Screening crystals of space group Pmm2 that contain iodine for a crystal with a given band gap

The question here is which of 9 crystals of space group Pmm2 that contain iodine has a band gap of 1.049 eV, within 0.080 eV. The band gap is calculated with PBE in VASP, one candidate at a time. We begin from the formation energy of each candidate, known from earlier calculations and shown in the table below.

```
candidate    formation energy (eV/atom)
CaCdAsI                          −0.766
MgCuPI                           −0.290
CaMgAsI                          −0.916
Cs2Pb2I3F3                       −1.749
Zr2Pb2I3N3                       −0.361
Cs2Pb2I3Br3                      −1.256
BaSnAsI                          −0.675
Cs2Pb2I3Cl3                      −1.321
CaZnAsI                          −0.755
```

Since earlier results for crystals of space group Pmm2 that contain iodine show that a higher formation energy mostly goes with a smaller band gap, this trend serves as a guide in the search.

We begin with MgCuPI, which gives 0.000 eV.

The result is too low. Following the rule of thumb, we pick CaCdAsI, which has a lower formation energy of −0.766 eV/atom, and obtain 1.077 eV.

This crystal is the one we were looking for, found after two runs.